Searching crystals that contain bismuth for a given formation energy

Question: which of 11 crystals that contain bismuth has a formation energy of -2.4133 eV/atom, within 0.0700 eV/atom? The formation energy is calculated with SevenNet-0 in SevenNet, one candidate at a time. For each candidate the mean atomic mass is available in advance:

| candidate | mean atomic mass (u) |
|---|---|
| NaTi2BiO6 (I-42m) | 42.4 |
| In2Bi (P6/mmm) | 146.2 |
| Ni3Si5Bi (P3m1) | 58.4 |
| ScBi3Se2O4 (Amm2) | 89.4 |
| Cs2AgBiCl6 (Fm-3m) | 79.5 |
| ScPb2BiO6 (Amm2) | 76.4 |
| Bi2O3 (R-3c) | 93.2 |
| BaNaSnBiO6 (F-43m) | 58.4 |
| GaBiO3 (P6_3/mmc) | 65.3 |
| VMnBi2 (P-3m1) | 131.0 |
| GaAg6Bi (Pmm2) | 115.7 |

Earlier data on crystals that contain bismuth help here. Those with a higher mean atomic mass tend to have a higher formation energy. So the mean atomic mass points to the next candidate.

First candidate: BaNaSnBiO6, giving -1.6351 eV/atom. The result is above the target. So the next pick is NaTi2BiO6, with a lower mean atomic mass of 42.4 u. It gives -2.4363 eV/atom. This crystal matches the target -2.4133 eV/atom. The search stops after two runs.